For NbWC (P3m1), we seek the strain along [11-20] under uniaxial stress that yields a transverse strain of -0.12 % to within 0.02 %, by means of PBEsol calculations in VASP 6.6.1. Runs are available exclusively at -1, -0.5, +0.5 and +1 %, and no intermediate settings were examined.

At -1 %, the first run returns 0.24 %. The present value is too high. Because a crystal that is stretched in one direction usually shrinks across it, the appropriate next setting is +0.5 %, and this yields -0.11 %. As this matches -0.12 % within the tolerance, the procedure is complete after two runs.